Finding the biaxial strain in the (0001) plane that gives MgCdSn2O6 (R3) a chosen band gap

The question here is at which biaxial strain in the (0001) plane the band gap of MgCdSn2O6 (R3) reaches 2.06 eV, to within 0.02 eV. We answer it with r2SCAN calculations in VASP 6.6.1. Before these calculations, the structures had been relaxed with another method, PBE. Keep in mind that the search is limited to the settings -2, -1, 0, +1 and +2 %, because runs can only be carried out at these.

At 0 %, the starting point, the calculation yields 2.18 eV.

That is higher than we want. One run alone does not show which way the setting should change, so a second run follows at +2 %, giving 1.93 eV.

The last two runs define a straight line, and it meets the target at about +1.0 %. Since +1 % is the nearest setting we can use, we run there and find 2.06 eV.

This result meets the target within the tolerance, so we stopped the search at this point.

The next table gathers the runs from this section in the sequence in which they were done.

| strain (%) | band gap (eV) |
|---|---|
| 0 | 2.18 |
| 2 | 1.93 |
| 1 | 2.06 |